**Si2SnC (Pmm2): setting the volume per atom by pressure**

For Si2SnC (Pmm2), runs with PBE in VASP search for the pressure that brings the volume per atom to 16.551 Å³, within 0.080 Å³. At settings other than 0, 3, 6, 9 and 12 GPa, no runs can be done.

With 0 GPa as the starting point, the value is 17.707 Å³.

The value so far is too high. Since pressure lowers the volume per atom, the next run moves to 3 GPa, which gives 17.197 Å³.

From the last two results, a straight line suggests roughly 6.8 GPa. The nearest choice is 6 GPa, which gives 16.755 Å³.

That step went the right way but not far enough, so 9 GPa is next. It gives 16.364 Å³.

Outcome: no setting qualifies. The target, 16.551 Å³, sits between the results for the adjacent settings 6 GPa and 9 GPa, and both miss the tolerance. Best is 9 GPa, at 16.364 Å³. A linear estimate places the target near 7.6 GPa.